Question: which of 8 crystals that contain sulfur reaches an electronic permittivity of 5.37, within 0.05? Candidates are taken one by one and calculated with r2SCAN+D4 in the unnamed plane-wave code. All structures used here come from an earlier relaxation with r2SCAN. The table below collects the minimum direct gap for every candidate, as found in earlier calculations.

| candidate | structure | minimum direct gap (eV) |
|---|---|---|
| ZnS | P6_3mc | 2.72 |
| Zn2SeS | R3m | 2.06 |
| Ga2S3 | Cc | 2.33 |
| AlGaAg2S4 | I-4 | 2.04 |
| ZnS | R3m | 2.76 |
| CdS | R3m | 1.58 |
| In2TeS | Pmn2_1 | 1.59 |
| AlGaCu2S4 | I-4 | 1.71 |

Earlier results for crystals that contain sulfur show that those with a larger minimum direct gap mostly have a lower electronic permittivity. This guides the choice of the next candidate. The first candidate is AlGaCu2S4, with an electronic permittivity of 6.65. The result is too high. We move to a crystal with a larger minimum direct gap, Zn2SeS (2.06 eV), which gives 5.87. The linear estimate from the last two results is a minimum direct gap of about 2.28 eV. The closest remaining candidate is Ga2S3 (2.33 eV). It gives 5.46. Too high, so a larger minimum direct gap is wanted next. ZnS (P6_3mc), with 2.72 eV, gives 5.42. So this crystal meets the target 5.37, and no further candidates need to be checked.